# Searching crystals of two elements for a target bulk modulus

The task is to pick out, from 13 crystals of two elements, one with a bulk modulus of 162 GPa within 7 GPa. The candidates are calculated singly with CHGNet 0.3.0 in the chgnet package.

Here is the volume per atom of every candidate, as found in earlier calculations.

| candidate | structure | volume per atom (Å³) |
|---|---|---|
| GeC | rock salt | 10.3 |
| AlNi | CsCl type | 12.0 |
| NbRu3 | Cu3Au type | 15.0 |
| AuPd3 | Cmmm | 16.0 |
| Pt3Pb | Cu3Au type | 17.6 |
| MgPd3 | Cu3Au type | 15.7 |
| Si2Sn | P3m1 | 25.2 |
| NbAs | I4_1md | 17.9 |
| SiO2 | rutile | 8.0 |
| CdS | zinc blende | 26.2 |
| ZnS | zinc blende | 20.2 |
| YZn | CsCl type | 23.1 |
| Be5Au | F-43m | 9.6 |

We lean on earlier results for crystals of two elements, in which a larger volume per atom mostly goes together with a lower bulk modulus.

1. First up is YZn, with a bulk modulus of 54 GPa.
2. That is too low, so we moved to a crystal with a smaller volume per atom: NbRu3, at 15.0 Å³. It gives 238 GPa.
3. Going by a linear estimate from the last two results, the target lies at a volume per atom of about 18.3 Å³. The best match left is NbAs at 17.9 Å³, giving 161 GPa.

This crystal meets the target of 162 GPa, which completes the search.